**Screening crystals that contain boron for a chosen formation energy**

Which of 16 crystals that contain boron has a formation energy of -2.510 eV/atom, within 0.100 eV/atom? The formation energy is calculated with r2SCAN in VASP 6.6.1, one candidate at a time. Known values of mean nearest-neighbour distance from earlier calculations:

```
candidate     structure  mean nearest-neighbour distance (Å)
Na6B2Se5S            P1                                 2.35
NaBCl4             Cmcm                                 2.03
LuNi2B2C         I4/mmm                                 1.84
TaNbB2O8          I-4m2                                 1.57
B5SbAs4             R3m                                 2.08
Ba2HgB2O6          R-3m                                 1.73
W2Mo2BP            P2_1                                 2.28
GaInBP3            Imm2                                 2.24
Co2B               Pnma                                 2.06
Zr2AlB6            R-3m                                 2.01
BaRh2B2          I4/mmm                                 2.37
Ta2WB6             R-3m                                 1.96
In2BSb2As         I-4m2                                 2.52
Al2GaIn2B3P8         Pm                                 2.17
ScAl2B5P8            Cm                                 2.08
Sc3Al2BN6          P3m1                                 1.87
```

Earlier results for crystals that contain boron show that those with a larger mean nearest-neighbour distance mostly have a higher formation energy. This guides the choice.

First comes TaNbB2O8, which gives -2.851 eV/atom.

That is too low, so a crystal with a larger mean nearest-neighbour distance comes next: Ba2HgB2O6, with 1.73 Å. It gives -2.491 eV/atom.

The search therefore ends here with the crystal sought.